Adjusting the Fermi velocity of LiInTeO (Pmm2) by biaxial strain in the (001) plane

We want to find the biaxial strain in the (001) plane at which the Fermi velocity of LiInTeO (Pmm2) comes to 4.777 ×10⁵ m/s, to within 0.020 ×10⁵ m/s, and use PBE calculations in VASP for this purpose. It is worth keeping in mind that the runs are limited to a fixed set of settings, namely -2.25, -1.5, -0.75 and 0 %.

The first run, at 0 %, gives 4.469 ×10⁵ m/s. Since the first run, made at the end of the range, gave a value that was too low, every setting that could raise it lies on the same side. We take −1.5 % next and find 4.695 ×10⁵ m/s. From a straight line through the two latest points, the target should lie near −2.04 %. The closest setting available, −2.25 %, yields 4.783 ×10⁵ m/s. This agrees with the target within the tolerance, which concludes the search.